## The strain along [001] under uniaxial stress at which CuAu3Sn4 (P2/m) reaches a chosen volume per atom

For CuAu3Sn4 (P2/m), the aim was to find the strain along [001] under uniaxial stress at which the volume per atom reaches 22.041 Å³, to within 0.010 Å³. The calculations were made with r2SCAN in VASP. Only the settings -3, -1.5, 0, +1.5 and +3 % can be run, and no values in between.

At 0 %, the first calculation gave 21.938 Å³. With the result too low, I relied on the fact that stretching a crystal usually gives it more volume. That points towards +3 %, which gave 22.044 Å³.

With this result the target is met within the tolerance, after two runs. Interpolating between the runs, exactly 22.041 Å³ would be reached at about +2.92 %.